# Screening crystals of three elements for a given basal-plane lattice thermal conductivity at 300 K

Candidates: 15 crystals of three elements. Wanted: a basal-plane lattice thermal conductivity at 300 K of 12.6 W/(m K), allowing 2.0 W/(m K). Each is calculated in turn with PET-OMat-S in UPET 0.3.1. Before starting, the mean atomic mass of each crystal is available, as follows.

| candidate | structure | mean atomic mass (u) |
|---|---|---|
| CaSb2O6 | P-31m | 42 |
| Al3AsP2 | P-4m2 | 36 |
| GaBP2 | P-4m2 | 36 |
| AlIn2N3 | P-3m1 | 50 |
| MgCd2Se3 | I-4m2 | 81 |
| BaMg2Sb2 | P-3m1 | 86 |
| YAlN2 | P3m1 | 36 |
| MgZnTe2 | P3m1 | 86 |
| CuBSe2 | I-42d | 58 |
| GaIn3As4 | P3m1 | 89 |
| InTlS2 | R-3m | 96 |
| Ga8AsN7 | P3m1 | 46 |
| BiVO4 | I4_1/amd | 54 |
| CaCd2P2 | P-3m1 | 65 |
| KLaO2 | R-3m | 53 |

Guide for the search: among crystals of three elements, the mean atomic mass and the basal-plane lattice thermal conductivity at 300 K have mostly moved in opposite directions in earlier results, a higher mean atomic mass going with a lower basal-plane lattice thermal conductivity at 300 K.

Started with BiVO4. Its basal-plane lattice thermal conductivity at 300 K comes out at 1.5 W/(m K). Too low, so next a crystal with a lower mean atomic mass: CaSb2O6 (mean atomic mass 42 u), which gives 13.0 W/(m K). This crystal meets the target of 12.6 W/(m K). Search ended after two runs.